The goal is to find the pressure that brings the density of La2ScAlO6 (P4/mmm) to 6.294 g/cm³, with a tolerance of 0.010 g/cm³. Each run is a PBEsol calculation in VASP 6.6.1. The settings you can choose from are 0, 2.5, 5 and 7.5 GPa, and nothing in between can be run.

The first run, at 0 GPa, gives 6.208 g/cm³. At this point the result is too low, and pressure raises the density. The search therefore continues with 5 GPa, which yields 6.368 g/cm³.

Fitting a straight line through the last two runs gives about 2.7 GPa for the target. The next run is therefore at 2.5 GPa, the nearest available setting, and gives 6.290 g/cm³. That is close enough to the target of 6.294 g/cm³, and we stop after three runs.